For CeYCo6B4 (P6/mmm), runs with PBEsol in VASP 6.6.1 search for the biaxial strain in the (0001) plane that brings the density of states near the Fermi level to 0.569 states/eV per atom, within 0.002 states/eV per atom. Runs are possible only at -3, -1.5, 0, +1.5 and +3 %.

Starting at 0 % yields 0.590 states/eV per atom. Since the value is too high and a single run cannot tell the direction, −3 % is tried next, giving 0.562 states/eV per atom.

Results at −3 % and 0 % lie on either side of the target. At −1.5 %, between them, the value is 0.568 states/eV per atom. The target of 0.569 states/eV per atom is met within the tolerance, and the search is complete after three runs.

All runs described above are listed below in the order in which they were made.

```json
[
  {"strain (%)": 0, "DOS within 0.4 eV of the Fermi level (states/eV per atom)": 0.590},
  {"strain (%)": -3, "DOS within 0.4 eV of the Fermi level (states/eV per atom)": 0.562},
  {"strain (%)": -1.5, "DOS within 0.4 eV of the Fermi level (states/eV per atom)": 0.568}
]
```